Finding a given formation energy among crystals of space group Pmmm that contain oxygen

Calculations with LDA in GPAW are used, one candidate at a time, to find which of 9 crystals of space group Pmmm that contain oxygen reaches a formation energy of -1.9420 eV/atom, allowing 0.0800 eV/atom.

The following table lists the candidates with the mean atomic mass of each, taken as known.

```
candidate,mean atomic mass (u)
Na3InO2,36
MgCoO2,29
SiGeSn6O16,45
TiSi3O8,22
Si3GeO8,24
Si3SnO8,28
BaSrTiSnO6,49
TiMn2AuO4,52
VMn2AuO4,53
```

Earlier results for crystals of space group Pmmm that contain oxygen show that those with a higher mean atomic mass mostly have a higher formation energy, and this guides the choice of candidates.

The crystal Na3InO2 comes first, and its formation energy turns out to be -1.0844 eV/atom. To bring the result down, a crystal with a lower mean atomic mass is needed, and Si3GeO8, with a mean atomic mass of 24 u, gives -2.7810 eV/atom. Following a straight line through the last two results, the target should lie at a mean atomic mass of about 30 u. The nearest candidate still available is MgCoO2, with 29 u, and it gives -1.8944 eV/atom. This meets the target of -1.9420 eV/atom within the tolerance, so this crystal is the match, after three runs.